Goal: a band gap of 1.17 eV for Ga5As4P (R3m), within 0.02 eV, by varying the biaxial strain in the (0001) plane. All runs use HSE03 in VASP. Crystal structures come from a prior relaxation with r2SCAN. The available settings are 0, +0.5, +1 and +1.5 %. Runs at other settings are not possible.

A first run at 0 % yields 1.40 eV. The first run used an end of the available range and gave a value above the target. Only settings on one side remain, so +0.5 % is run next. It gives 1.34 eV. The last two runs give a linear estimate of about +1.92 %, so the next run is at +1.5 %, the nearest available setting. It gives 1.13 eV. With the target between the results at +0.5 % and +1.5 %, the run at +1 % gives 1.24 eV. No setting meets the tolerance. +1 % and +1.5 % are neighbours whose results bracket 1.17 eV, and the closer of the two is +1.5 % at 1.13 eV. Linear interpolation places the target near +1.32 %.